Which of the films with (010) faces meets the net spin moment per atom requirement

We search 10 films with (010) faces for a net spin moment per atom of 1.949 μB within 0.070 μB, running PBE in the unnamed plane-wave code on one candidate after another. Earlier calculations give the density of states near the Fermi level of each candidate, as listed below.

| candidate | crystal structure | film | DOS within 0.2 eV of the Fermi level (states/eV per atom) |
|---|---|---|---|
| Na2CoRuO4(010) | C2/m | 7.6 Å | 0.44 |
| Co9Cu(010) | Amm2 | 6.3 Å | 1.13 |
| Fe2NiPt(010) | C2/m | 6.7 Å | 1.01 |
| Fe3CoNiPt(010) | Amm2 | 3.7 Å | 1.22 |
| Fe3CoNiPd(010) | Amm2 | 3.7 Å | 1.05 |
| CaEuSb4(010) | – | 9 Å, Eu at the surface | 0.69 |
| FeCoB2(010) | P2_1/m | 7.5 Å | 0.61 |
| Zr2VCoH6(010) | Amm2 | 7.2 Å | 0.48 |
| Co5NiRu(010) | Cm | 5.1 Å | 1.42 |
| TiVO4(010) | Cmmm | 13.1 Å | 0.37 |

Among films with (010) faces, those with a higher density of states near the Fermi level mostly have a larger net spin moment per atom, according to earlier results. We use this to choose the next candidate.

Starting with Fe2NiPt(010), we obtain 1.757 μB.

Too low. The next choice is Co9Cu(010), with a higher density of states near the Fermi level of 1.13 states/eV per atom, and it returns 1.617 μB.

Contrary to the guiding rule, Co9Cu(010) lands further from the target. The density of states near the Fermi level does not decide the outcome alone, and we go on. To raise the value, we pick a crystal with a higher density of states near the Fermi level, Fe3CoNiPt(010) at 1.22 states/eV per atom. It gives 1.984 μB.

That value meets the target, which identifies this crystal and ends the search.